The aim of this part of the work was to locate the biaxial strain in the (010) plane for which the mean nearest-neighbour distance of LuScSi2O7 (C2) equals 1.729 Å within a tolerance of 0.001 Å. The calculations were carried out with MACE-MPA-0 in MACE 0.3.16. Since runs are possible only at -1.6, -0.8, 0, +0.8 and +1.6 %, the answer is restricted to these values.

The search started from 0 %, which gives a value of 1.735 Å. It is known that stretching a crystal usually moves its atoms apart. As the current result was too high, this pointed to -0.8 % as the next setting, and the run there gave 1.732 Å. The straight line defined by the last two results crosses the target at approximately -1.60 %, so the next run was made at -1.6 %, the nearest available setting. It yields 1.729 Å. The result is thus within the tolerance, and the search concluded after three runs in total.